Using PBEsol in VASP, candidates from 17 crystals that contain sulfur are calculated one after another to find an elastic constant C44 of 57.1 GPa, within 2.0 GPa.

Each candidate's volume per atom, known from earlier calculations, appears in the following table.

```
candidate	volume per atom (Å³)
Y4As2S3 (P-6m2)	24.6
NiS (R3m)	13.2
HgS (zinc blende)	25.5
Sc2AlGaS6 (R3)	19.2
CuInS2 (I-42d)	20.8
MgHgS2 (P3m1)	24.0
Cd2HgTeS2 (P3m1)	27.9
CdHg2Te2S (P3m1)	31.3
MgZn2CdS4 (I-42m)	21.3
HfBeAg2S4 (I-42m)	20.4
Mg6TeSe3S2 (P3m1)	26.0
GeS (R3m)	19.3
ZnCd5Se3S3 (P3m1)	25.5
Cs2HgS (Heusler)	35.5
Ga2CdS4 (I-4)	22.1
Mg3Se2S (I-4m2)	24.9
Ga2CdS4 (spinel)	19.9
```

In earlier results for crystals that contain sulfur, the elastic constant C44 is mostly lower where the volume per atom is larger. This is used to choose the next candidate. First in line is Sc2AlGaS6, whose elastic constant C44 is 23.7 GPa. With the result too low, NiS is chosen for its smaller volume per atom of 13.2 Å³. It yields 57.7 GPa. Here the search stops, since this crystal meets the target within the tolerance.